# Candidates for a given elastic constant C13 from crystals of space group P-6m2

Among 10 crystals of space group P-6m2, which one has an elastic constant C13 of 65.81 GPa? The tolerance is 6.00 GPa. Candidates are calculated one after another with MACE-MPA-0 in MACE.

The mean nearest-neighbour distance of each candidate is known from earlier calculations. The values are listed below.

| candidate | mean nearest-neighbour distance (Å) |
|---|---|
| TiCo4W | 2.463 |
| InAgBi2 | 3.002 |
| ZrMoCS | 2.304 |
| In2CO | 2.275 |
| NiPdRu2Si2 | 2.425 |
| TiTa8AlC6 | 2.283 |
| Zn3BiAs2P | 2.517 |
| CaMg4Zr | 3.010 |
| MnAl9HgMo | 2.619 |
| Cu3Ag3Sn2 | 2.812 |

Among crystals of space group P-6m2, a larger mean nearest-neighbour distance mostly goes with a lower elastic constant C13. The search uses this rule to choose the next candidate. First, TiTa8AlC6 is calculated. The result is 171.65 GPa. The result exceeds the target. So we choose Cu3Ag3Sn2, whose mean nearest-neighbour distance is larger at 2.812 Å. Its result is 65.14 GPa. This crystal fulfils the target of 65.81 GPa. The search is complete.